## Which biaxial strain in the (110) plane gives the target in-plane stress for Sr2TiNbO6 (P4/mmm)

The target was an in-plane stress of 8.57 GPa for Sr2TiNbO6 (P4/mmm), with a tolerance of 1.00 GPa, and the setting to find was the biaxial strain in the (110) plane. All runs used PET-OMAD-S in UPET 0.3.1. The set of settings open to calculation was -3, -1.5, +1.5 and +3 %, and nothing else.

I started at +1.5 %, which gave 4.70 GPa. With the result too low, I used the fact that more stretching needs more tensile stress to pick the side of the next step. +3 % gave 8.84 GPa. That was within the tolerance of the target, so the search stopped there. Interpolating between the runs, exactly 8.57 GPa would have been reached at about +2.90 %.